# Determination of the biaxial strain in the plane normal to [001] at which AlN (zinc blende) attains a specified volume per atom

At what biaxial strain in the plane normal to [001] does the volume per atom of AlN (zinc blende) reach 10.31 Å³, within 0.02 Å³? Calculations with LDA in the unnamed code are used to answer this. Calculations are available at the following settings only: -2.5, -2, -1.5, -1, -0.5, 0, +1, +2.5 and +3 %.

Starting at 0 %, one obtains 10.23 Å³.

The last value was too low, and stretching a crystal usually gives it more volume. Accordingly, +3 % is tried next and yields 10.47 Å³.

Linear estimation from the last two runs suggests +1.00 %. Taking the nearest available setting, +1 %, one obtains 10.32 Å³.

That result lies within the tolerance, and the search is complete.

The runs described above are listed below in the order in which they were carried out.

```
strain (%),volume per atom (Å³)
0,10.23
3,10.47
1,10.32
```